For Li2Fe3TeO8 (P6_3mc), the biaxial strain in the (0001) plane yielding a density of 4.582 g/cm³ to within 0.006 g/cm³ is sought. MACE-MPA-0 calculations with MACE are used for this purpose. Runs could be performed at 0, +0.75, +1.5 and +2.25 % only.

At +1.5 %, a value of 4.537 g/cm³ is obtained.

+0.75 % was tried next, because the value so far was too low and stretching a crystal usually lowers its density. It gave 4.579 g/cm³.

The result falls within the tolerance, and the search was terminated at this point.